The goal is the thickness of a hydrogen-capped film with (110) faces that brings the ionisation energy of SiGe (zinc blende) to 4.83 eV, with a tolerance of 0.02 eV. The runs use optB88-vdW in SIESTA. Before these calculations, we relax all crystal structures with r2SCAN. Only the settings 3.9, 5.9, 7.8 and 9.8 Å are available for runs.

We start at 3.9 Å and obtain 5.12 eV.

The first run uses a setting at the end of the available range and gives a value that is too high. Only settings on one side remain, so the next run uses 5.9 Å, which gives 4.84 eV.

The run at 5.9 Å gives 4.84 eV, which meets the target of 4.83 eV. The search takes two runs.